Using MACE-MPA-0 in MACE, we look for the biaxial strain in the (001) plane at which YScGa4N6 (Cm) has a density of 5.172 g/cm³, give or take 0.020 g/cm³. The settings we can compute are limited to -2.4, -1.2, 0, +1.2 and +2.4 %.

We start at -1.2 %, which gives 5.391 g/cm³. So far the result is too high. We know that stretching a crystal usually lowers its density, and that points the search toward +1.2 %. The run with +1.2 % gave 5.234 g/cm³. The linear estimate from the last two runs is about +2.1 %. The nearest setting we can use is +2.4 %, and it gives 5.159 g/cm³. With that, the result is within the tolerance and the search is done.